Thickness of a film with (110) faces as a means of adjusting the work function of MnGa (P4/mmm)

The aim was to find the thickness of a film with (110) faces that brings the work function of MnGa (P4/mmm) to 4.56 eV, within 0.01 eV. The calculations used PBEsol in VASP. No setting other than 3.8, 7.6, 11.3 and 15.1 Å is accessible to the calculations.

A first calculation at 15.1 Å yielded 4.63 eV.
The search began at an extreme setting. That run gave a value above the target. All remaining candidates therefore lie on one side. The next run, at 7.6 Å, gives 4.56 eV.
This meets the tolerance. In total, the search required two runs.